At which biaxial strain in the (110) plane does the in-plane stress of Ti2CO2 (I-4m2) come to -1.78 GPa, within 0.30 GPa? I answered this with calculations using PET-OMat-S+D3(BJ) in UPET 0.3.1. Only -2.4, -1.2, +1.2 and +2.4 % can be used as settings.

A first run at -2.4 % results in -3.58 GPa.

I found the value to be too low. As more stretching needs more tensile stress, the next setting to try was -1.2 %, and it gave -1.63 GPa. The value is within the tolerance, so the search was complete after two runs.